Cu7Rh (P-6m2): finding the pressure that gives the wanted lattice parameter a

Question: at which pressure does the lattice parameter a of Cu7Rh (P-6m2) reach 4.041 Å, within 0.004 Å? Calculations with PBEsol in GPAW are used to find out. Runs can be done only at 0, 2.5, 5, 7.5 and 10 GPa.

First run at 0 GPa: 4.060 Å. Current value too high. As pressure usually shortens the lattice parameters, 5 GPa is the setting to try now. It gives 4.019 Å.

Straight-line estimate: 2.3 GPa. The run at 2.5 GPa, nearest to it, yields 4.039 Å. This meets the target of 4.041 Å. Search ends.

Below are the runs, in the order they were done.

```
pressure (GPa)  a (Å)
0               4.060
5               4.019
2.5             4.039
```